This search covers 13 crystals that contain sodium. It looks for a formation energy of −0.9891 eV/atom, within 0.1000 eV/atom. Each run is an r2SCAN calculation in VASP 6.6.1 for a single candidate.

The following table gives the mean nearest-neighbour distance of the candidates. These values come from earlier calculations.

| candidate | structure | mean nearest-neighbour distance (Å) |
|---|---|---|
| Na4SrCS | P-6m2 | 2.7044 |
| K5NaTe3 | P-62m | 3.2791 |
| NaYCo4O8 | F-43m | 1.9525 |
| Na3BSe2S | Cc | 2.3070 |
| NaMgP | P6_3mc | 2.6441 |
| NaGaF4 | Cmcm | 1.9596 |
| Na3TiCo2O6 | C2/m | 2.0776 |
| NaBF4 | Cmcm | 1.5489 |
| NaSbO2 | C2/c | 2.0575 |
| Na2SnPb | P6_3/mmc | 3.1741 |
| Na6SeS2 | I4/mmm | 2.8414 |
| Na2AlGaTe4 | Pc | 2.7397 |
| NaPb5 | P-42_1m | 3.0875 |

Among crystals that contain sodium, a larger mean nearest-neighbour distance mostly goes with a higher formation energy. Earlier results show this. The search uses it as a guide. The first calculation is for NaYCo4O8. The result is −1.8011 eV/atom. Too low. The next pick is NaMgP, whose mean nearest-neighbour distance is larger, at 2.6441 Å. It gives −0.5991 eV/atom. A straight line through the last two results puts the target at a mean nearest-neighbour distance of about 2.4197 Å. Among those left, Na3BSe2S comes nearest, at 2.3070 Å. It gives −1.0291 eV/atom. The condition is fulfilled by this crystal. No further candidates are examined.